# The minimum optical phonon frequency across crystals of three elements and how to locate a target value

Among 11 crystals of three elements, we look for a minimum optical phonon frequency of 147.50 cm⁻¹, within 7.00 cm⁻¹. The minimum optical phonon frequency of each candidate is calculated in turn, with r2SCAN in VASP. Earlier calculations provide the volume per atom for all candidates, listed here.

```
candidate         structure  volume per atom (Å³)
ThSbTe               P4/nmm                30.282
SrCN2                  R-3m                17.247
HfPdSi         half-Heusler                18.276
K4HgAs2                R-3m                38.120
AlInAs2                P3m1                25.545
MgSiSb2                P3m1                30.813
Si7GeC8               F-43m                10.519
ZrSO           half-Heusler                15.905
BaMoO3     cubic perovskite                13.185
SiPbP2                I-42d                22.643
CsKBr2                P-3m1                42.014
```

We can use what is known about crystals of three elements. In earlier results, those with a larger volume per atom mostly had a lower minimum optical phonon frequency, and we choose the next candidate accordingly.

The search starts at ZrSO, and the minimum optical phonon frequency we obtain is 49.61 cm⁻¹. Since we are below the target, we move to a smaller volume per atom. The candidate is Si7GeC8 (10.519 Å³), and it gives 213.15 cm⁻¹. Drawing a straight line through the two latest results, we expect the target at a volume per atom of about 12.681 Å³. We take BaMoO3, at 13.185 Å³, and obtain 145.14 cm⁻¹. This crystal meets the target of 147.50 cm⁻¹ within the tolerance, so it is the one we were looking for. The search took three runs.